Problem: find a crystal among 11 crystals that contain indium with an elastic constant C33 of 183.4 GPa, within 10.0 GPa. Method: calculate the elastic constant C33 with SevenNet-0 in SevenNet, candidate by candidate. The formation energy of the candidates, from earlier calculations, is as follows.

```
candidate   structure  formation energy (eV/atom)
Al3InO6            R3                      −2.625
ScAl2InO6          R3                      −2.759
Zr4AlInC2       P-6m2                      −0.707
AlInCu2O4       P-3m1                      −1.542
AlIn2SbAs2       P3m1                      −0.241
ScInCu2O4       P-3m1                      −1.791
MnInAsSe          R3m                      −0.262
CaIn2AsP       P6_3mc                      −0.602
In2Co          I4/mcm                      −0.013
AlInO3           R-3c                      −2.215
AlInCdO4          R3m                      −1.906
```

For crystals that contain indium, earlier results show that formation energy and elastic constant C33 mostly move in opposite directions: a higher formation energy usually means a lower elastic constant C33. The choice follows from this.

We begin with CaIn2AsP. Its elastic constant C33 comes out as 82.7 GPa. The value falls short of the target, which points to a crystal with a lower formation energy. AlInCu2O4 has −1.542 eV/atom, and its calculation gives 451.1 GPa. From a straight line through the two latest results, we expect the target near a formation energy of −0.859 eV/atom. The nearest remaining candidate is Zr4AlInC2, with −0.707 eV/atom, which gives 184.1 GPa. This crystal meets the target of 183.4 GPa within the tolerance, so it is the one we wanted.